### Tuning the mean nearest-neighbour distance of Na4FeO3 (Cc) by adjusting the strain along [001] under uniaxial stress

The question is simple: for which strain along [001] under uniaxial stress does the mean nearest-neighbour distance of Na4FeO3 (Cc) come to 2.1204 Å, within a margin of 0.0005 Å? Calculations with PET-OMat-S in UPET supply the answer. The choice is limited, as the calculations can be carried out only at -1, 0, +1 and +2 %.

At 0 %, the starting point, the result is 2.1144 Å. So far the value is too low. Since stretching a crystal usually moves its atoms apart, the next setting to try is +1 %, which gives 2.1180 Å.

On a straight line through the last two points, the target falls at about +1.7 %. The closest setting we can use is +2 %, and it yields 2.1202 Å. This falls within the tolerance of the target, and the search ends after three runs.